We look for the biaxial strain in the (0001) plane at which the density of WMoTe2Se2 (P-6m2) reaches 8.50 g/cm³ within 0.01 g/cm³, and answer this with r2SCAN+D3(BJ) calculations in VASP. Calculations are possible at -0.75, 0, +0.75 and +1.5 % and at no intermediate or further settings.

A first calculation at 0 % gives 8.40 g/cm³.

The current result is too low. It is known that stretching a crystal usually lowers its density. The search accordingly steps to -0.75 %, where the value becomes 8.50 g/cm³.

This value, 8.50 g/cm³ at -0.75 %, falls within the tolerance, so two runs suffice to reach 8.50 g/cm³.